### Adjusting the strain along the line at right angles to a shortest lattice vector under uniaxial stress to give As (single layer) a chosen ionisation energy

For As (single layer), the task is to find the strain along the line at right angles to a shortest lattice vector under uniaxial stress at which the ionisation energy comes to 4.343 eV, give or take 0.010 eV. The runs were done with HSE06 in VASP. For the crystal structures, a relaxation with another method, PBEsol, was done first. Since the calculations can only be done at 0, +1, +2 and +3 %, the question really comes down to which of these settings gets closest.

A first run at 0 % gives 4.266 eV. Starting at an extreme setting has a useful consequence here: the value was too low, so every remaining candidate lies on the same side. The next run used +1 % and returned 4.347 eV. Since this is within the tolerance, the search is finished, with two runs in total.